The question considered here is at which biaxial strain in the (001) plane the band gap of Mg4Te2SeS (P-42m) reaches 1.65 eV, to within 0.01 eV. It is answered by calculations with PBEsol in GPAW. Only the settings -1, -0.5, 0, +0.5 and +1 % are accessible to calculation.

The first run, at +1 %, gives 1.75 eV. The next run uses +0.5 % and gives 1.71 eV. It was chosen because the first run, at a setting at one end of the range, had given a value that was too high, which left only settings on one side. Since the last result approached the target without reaching it, the setting is moved further on, to 0 %, yielding 1.68 eV. A linear estimate from the last two results places the target near -0.50 %. The run is therefore made at -0.5 %, the closest setting available, and yields 1.65 eV. This value lies within the tolerance, so no further runs are needed.